The transverse strain of Ge3Sn (R3m) as a function of strain along [0001] under uniaxial stress

Calculations with PBE, done in VASP, are used to find the strain along [0001] under uniaxial stress at which the transverse strain of Ge3Sn (R3m) comes to -0.319 %, within a tolerance of 0.040 %. For reference, the available settings are -2, -1, +1 and +2 %, and no others.

Starting at +1 %, the calculation gives -0.173 %.

A value that is too high calls for a change of setting, and a crystal that is stretched in one direction usually shrinks across it. The next choice is +2 %, with a result of -0.335 %. The value is now close enough to -0.319 %, and the search ends after two runs.